The question was which of 10 crystals that contain phosphorus had a mean nearest-neighbour distance of 2.526 Å, within 0.010 Å. We calculated the mean nearest-neighbour distance one candidate at a time, with revTPSS in VASP 6.6.1. We already had the mean atomic mass of all candidates. Here it is.

```
candidate     structure  mean atomic mass (u)
Al2In2SbAs2P       Pmm2                  73.3
SnP           rock salt                  74.8
Ti4P2IBr          P-6m2                  57.5
AlIn2P3           I-4m2                  58.3
GaIn2Bi2P         I-4m2                 124.7
In4SbAs2P          Pmm2                  95.2
Ga3InSbP3            Cm                  67.3
SnP2               Pa-3                  60.2
In4BiSbP2          Pmm2                 106.5
Al2InAsP2         I-4m2                  50.9
```

We relied on a trend seen in crystals that contain phosphorus. Where the mean atomic mass was higher, the mean nearest-neighbour distance was mostly larger too. The next candidate was picked on that basis.

First came SnP. Its mean nearest-neighbour distance was 2.768 Å.

This was too high. We picked Al2InAsP2, with a lower mean atomic mass of 50.9 u. The result was 2.428 Å.

We drew a straight line through the last two results. It reached the target at a mean atomic mass of about 57.8 u. The closest remaining candidate was Ti4P2IBr (57.5 u). It gave 2.552 Å.

The target window for mean atomic mass was set at 50.9 u to 57.5 u. It followed from the earlier results and the rule that guided the search. No candidate left untried had a mean atomic mass inside it. The nearest value was Ti4P2IBr's, 2.552 Å. The search ended there.